## The elastic constant C44 of crystals of space group Im-3m that contain ruthenium and a search for a target value

We have 8 crystals of space group Im-3m that contain ruthenium to choose from. We want one with an elastic constant C44 of 168.1 GPa, give or take 1.0 GPa. Each candidate is calculated in turn with SevenNet-l3i5 in SevenNet 0.13.0.

From earlier calculations, each candidate has a known mean nearest-neighbour distance. The table collects them.

| candidate | mean nearest-neighbour distance (Å) |
|---|---|
| Co7Ru | 2.435 |
| Fe7Ru | 2.472 |
| Ti3Ru5 | 2.664 |
| Ni7Ru | 2.440 |
| RuW7 | 2.754 |
| Ni3Ru5 | 2.547 |
| Rh3Ru5 | 2.630 |
| Cu3Ru5 | 2.588 |

Among crystals of space group Im-3m that contain ruthenium, a larger mean nearest-neighbour distance mostly goes with a lower elastic constant C44, according to earlier results. That helps us pick the next candidate.

First candidate: Ti3Ru5. Its elastic constant C44 is 70.3 GPa. This is too low, so we go to a crystal with a smaller mean nearest-neighbour distance. That is Co7Ru, with 2.435 Å. Its result is 168.0 GPa. It meets the target within the tolerance. We have found our crystal.